Among 8 crystals that contain silver, we look for one whose minimum direct gap is 0.32 eV, to within 0.07 eV. Each candidate is calculated separately with PBEsol, using VASP.

For every candidate the mean atomic mass is known in advance, as listed below.

```
candidate,structure,mean atomic mass (u)
MgAgPO4,Cmcm,32.45
LaTiAgO4,I4mm,51.23
AgAuRe2O8,I-4,67.10
CdCuAgSiTe4,I-4,102.79
Cu5Ag3O4,Cm,58.78
Cd2AgBiO4,Pmc2_1,75.71
AgBiSe2,R-3m,118.70
SrAg2Se2,P-3m1,92.26
```

Earlier results for crystals that contain silver show that those with a higher mean atomic mass mostly have a smaller minimum direct gap. We use this to guide the choice of candidates.

We start the search with Cd2AgBiO4 and obtain 0.97 eV. This is too high, so we turn to a crystal with a higher mean atomic mass: SrAg2Se2, whose mean atomic mass is 92.26 u. It gives 0.41 eV. A linear estimate gives a mean atomic mass of about 94.92 u. Among the remaining candidates, CdCuAgSiTe4 comes closest at 102.79 u. It gives 0.27 eV. The result lies within the tolerance, which makes this the crystal sought. No further candidates need to be checked.